Share of Ge replaced by C as a control parameter for the longitudinal speed of sound of SiGe (zinc blende)

For SiGe (zinc blende), the share of Ge replaced by C is sought at which the longitudinal speed of sound comes to 6.99 km/s, with a tolerance of 0.20 km/s. Each run is a PBE calculation in CP2K. Calculations are available only at 0, 25, 75 and 100 %.

The first run, at 100 %, gives 12.15 km/s. A value that is too high at the extreme setting of the range leaves only one direction open. The search continued with 25 % and obtained 6.86 km/s.

This satisfies the tolerance around the target 6.99 km/s, and the search concludes after two runs. By interpolation between the runs, the setting for exactly 6.99 km/s is about 26.8 %.